We determine the biaxial strain in the (001) plane at which the strain normal to the plane of Sc4InB2N7 (Cm) reaches −0.8 % to within 0.1 %, using SevenNet-0 calculations performed with SevenNet. The set of settings at which runs were possible comprises -1, -0.5, +0.5 and +1 % and no others.

An initial calculation at −1 % yields 0.8 %. The current value is too high. As a crystal that is stretched in a plane usually gets thinner across it, the appropriate next setting is +0.5 %, for which the calculation returned −0.4 %. From a linear estimate through the last two points, the target is expected near +1.00 %. We therefore run at +1 %, the closest available setting, and obtain −0.8 %. At +1 %, the result of −0.8 % satisfies the target of −0.8 %, concluding the search after three runs.